Target: a minimum direct gap of 0.98 eV, within 0.08 eV. Candidates: 12 crystals that contain antimony. Each is calculated in turn with PBE in FLEUR.

The table lists the known mean atomic mass of each candidate.

<table>
<tr><th>candidate</th><th>structure</th><th>mean atomic mass (u)</th></tr>
<tr><td>K2Sn2SbAs</td><td>P3m1</td><td>85.38</td></tr>
<tr><td>Sr6BiSbN2</td><td>Fm-3m</td><td>88.45</td></tr>
<tr><td>BaSb2O6</td><td>P-31m</td><td>52.98</td></tr>
<tr><td>HfCdSb2</td><td>P3m1</td><td>133.61</td></tr>
<tr><td>Tl2BiSbTe4</td><td>C2/m</td><td>156.24</td></tr>
<tr><td>Rb2Mg2BiSb</td><td>P4mm</td><td>91.71</td></tr>
<tr><td>AlSbO3</td><td>cubic perovskite</td><td>39.35</td></tr>
<tr><td>LuY2Ni3Sb3</td><td>P3m1</td><td>99.35</td></tr>
<tr><td>Al3SbAs2</td><td>Imm2</td><td>58.76</td></tr>
<tr><td>Pb2SbPO6</td><td>Fm-3m</td><td>66.31</td></tr>
<tr><td>Na3SbSe4</td><td>I-43m</td><td>63.33</td></tr>
<tr><td>AlGa2Sb3</td><td>Imm2</td><td>88.62</td></tr>
</table>

The choice of candidates relies on earlier results for crystals that contain antimony. There, the minimum direct gap mostly falls as the mean atomic mass rises. Those with a higher mean atomic mass mostly have a smaller minimum direct gap.

The first candidate is K2Sn2SbAs. Its minimum direct gap comes out as 0.40 eV. The value lies below the target. So the next candidate should have a lower mean atomic mass. Na3SbSe4 is chosen, at 63.33 u. Its result is 0.96 eV. The tolerance is met. This crystal is the result of the search.